The question for LiLaSb2O7 (I-4m2) is at which biaxial strain in the (001) plane its volume per atom reaches 13.06 Å³, within 0.02 Å³. We answer it with LDA calculations in VASP 6.6.1. For this study, runs are limited to -4.5, -3, -1.5 and 0 %, with nothing in between.

First up is 0 %, giving 13.20 Å³. So far the result is too high. We know that stretching a crystal usually gives it more volume, so that points to -3 % as the next setting. It gives 13.00 Å³. From the last two runs, a linear estimate lands at about -2.1 %. The closest setting we can use is -1.5 %. Result: 13.10 Å³. No setting hits the target. The target of 13.06 Å³ falls between the results for -3 % and -1.5 %, but neither lands within the tolerance. The closest is -1.5 %, at 13.10 Å³. A straight line between the two puts the target at roughly -2.1 %.

Here is the full list of runs described above, in order:

| strain (%) | volume per atom (Å³) |
|---|---|
| 0 | 13.20 |
| -3 | 13.00 |
| -1.5 | 13.10 |